Problem: at which pressure does the volume per atom of InCuI4 (C2/m) reach 27.316 Å³, within 0.300 Å³? We answer this with calculations using r2SCAN+D3(BJ) in VASP. Runs are possible only at the settings 0, 2, 4 and 8 GPa.

The first run is at 0 GPa. It gives 33.509 Å³. Physics helps here: pressure lowers the volume per atom. The current value is too high. So we move to 4 GPa. Its result is 29.349 Å³.

The last step went the right way, but not far enough. We continue to 8 GPa. This gives 27.261 Å³. That is close enough to 27.316 Å³. No further run is needed.